### Finding the biaxial strain in the (001) plane for a target volume per atom in NiPtSi2 (P2_1)

The goal is a volume per atom of 14.07 Å³ for NiPtSi2 (P2_1), within 0.01 Å³. The setting varied is the biaxial strain in the (001) plane. Calculations use CHGNet 0.3.0 in the chgnet package. Runs are possible only at the following settings: 0, +1, +2 and +3 %.

The search starts at +1 %. The result is 14.02 Å³. The current value is too low. It is known that stretching a crystal usually gives it more volume. The search therefore moves to +2 %, which gives 14.07 Å³. The target of 14.07 Å³ is reached within the tolerance. The search stops after two runs.